Screening crystals that contain carbon for a target shear modulus

The goal was to identify which of 16 crystals that contain carbon has a shear modulus of 145 GPa to within 5 GPa. For this purpose, the shear modulus was calculated with PET-OMAD-S in UPET, one candidate after another. Values of the formation energy for all candidates are available from earlier calculations and are listed below.

| candidate | formation energy (eV/atom) |
|---|---|
| NbAl2C3 (Immm) | 0.1197 |
| TiMoCN (P3m1) | -0.6465 |
| Hf2Ta3V3C8 (Pm) | -0.6633 |
| Ti2Nb2C3N (I4/mmm) | -1.0100 |
| HfTa5C6 (P-3m1) | -0.7646 |
| Si9C (Cm) | 0.0922 |
| TaInC2 (P6_3mc) | 0.5090 |
| TaNb4C5 (R-3m) | -0.6409 |
| TiRuCN (R3m) | -0.5311 |
| Hf2TaC2N (P3m1) | -1.2050 |
| Nb6BC3 (Amm2) | -0.3923 |
| HfTaWC3 (Imm2) | -0.5415 |
| ZrSi3Ge3C (P3m1) | 0.0001 |
| W2C (Pbcn) | -0.0698 |
| ScTiCN (R3m) | -1.3878 |
| Si4SnC5 (P3m1) | 0.0413 |

For crystals that contain carbon, a higher formation energy has mostly been found alongside a lower shear modulus in earlier results, which informed the order in which candidates were examined. For the first candidate, Hf2Ta3V3C8, we obtain a shear modulus of 167 GPa. The value exceeds the target, and we therefore selected Nb6BC3, whose formation energy of -0.3923 eV/atom is higher. Its calculation gives 141 GPa. The crystal thus meets the target of 145 GPa within the tolerance and is the one the search was aimed at.